Which of 12 crystals of space group C2/c has a band gap of 3.539 eV, within 0.200 eV? We calculate the band gap one candidate at a time with PBE in Quantum ESPRESSO.

Previous calculations supply the mean nearest-neighbour distance for all candidates. We list them here.

| candidate | mean nearest-neighbour distance (Å) |
|---|---|
| Ni3Pt | 2.52 |
| Cu2Te | 2.51 |
| NaLiC2 | 1.82 |
| CaMgSi2O6 | 1.75 |
| ZrTa2C3 | 2.25 |
| NaAlSi2O6 | 1.73 |
| HfSi2O6 | 1.67 |
| BaSe2 | 2.73 |
| CdP2O6 | 1.61 |
| MoP4 | 2.25 |
| Zn3P2O8 | 1.64 |
| In2PtBi2 | 2.87 |

The choice of candidates follows earlier results for crystals of space group C2/c, in which those with a larger mean nearest-neighbour distance mostly show a smaller band gap.

For In2PtBi2, the first candidate, we get 0.000 eV. We need a higher result, so we take ZrTa2C3, with a smaller mean nearest-neighbour distance of 2.25 Å. The calculation gives 0.000 eV. Since the value is too low, we try Zn3P2O8, which has a smaller mean nearest-neighbour distance (1.64 Å). It gives 3.455 eV. We reach the target with Zn3P2O8 at 3.455 eV, after three runs in all.